### Choice of biaxial strain in the (0001) plane for a required volume per atom in Ge5C (P-62m)

For Ge5C (P-62m), which biaxial strain in the (0001) plane gives a volume per atom of 18.94 Å³ within 0.05 Å³? Calculations with PET-MAD-S 1.6 in UPET 0.3.1 answer this. Results can be obtained only for -1, 0, +1 and +2 %.

First run, at 0 %: 18.61 Å³. The last result was too low. The next step follows because stretching a crystal usually gives it more volume. It is +1 %, which gives 18.94 Å³. The target was 18.94 Å³. This result is within the tolerance, so the search stops.